# Screening crystals that contain zirconium for a given volume per atom

Target: a volume per atom of 10.84 Å³, within 0.50 Å³. Candidates: 10 crystals that contain zirconium. Method: LDA in SIESTA, one candidate per run. For each candidate, the mean atomic mass is known in advance. The table lists it.

| candidate | mean atomic mass (u) |
|---|---|
| Zr2CN (R-3m) | 52 |
| Zr4HfN5 (I4/m) | 61 |
| ZrTiCN (R3m) | 41 |
| ZrTiSn2Te8 (P2/m) | 116 |
| Zr2AlIn2CdNi4 (Amm2) | 79 |
| ZrSi4Sn3S2O14 (Pm) | 35 |
| ZrHfTe2S2 (Pm) | 98 |
| ZrTa5CN5 (P3m1) | 90 |
| ZrCdSeO2 (P4/mmm) | 63 |
| Zr2HfTi3Al2Ni (Amm2) | 69 |

Earlier results for crystals that contain zirconium show that those with a higher mean atomic mass mostly have a larger volume per atom. This guides the choice of candidates. The calculation for Zr2HfTi3Al2Ni comes first and yields 17.17 Å³. Above target, so the next candidate is ZrTiCN, with a lower mean atomic mass of 41 u. It gives 10.78 Å³. The crystal meets the criterion, so no further candidate is needed. Total: two runs.